## Adjusting the strain along [0001] under uniaxial stress to set the volume per atom of Si3Sn (R3m)

In this section, the strain along [0001] under uniaxial stress was sought at which the volume per atom of Si3Sn (R3m) reached 22.980 Å³ to within 0.040 Å³. The runs were made with SCAN in VASP. Only the settings -3, -1.5, 0, +1.5 and +3 % were open to calculation.

Starting at 0 %, the calculation gave 23.412 Å³. The value obtained so far was too high. Since stretching a crystal usually gives it more volume, the next run used -1.5 %, which gave 23.193 Å³.

A straight line through the last two runs reached the target at about -3.0 %. The nearest available setting was -3 %, which gave 22.982 Å³. This result met the target of 22.980 Å³ within the tolerance, which ended the search after three runs.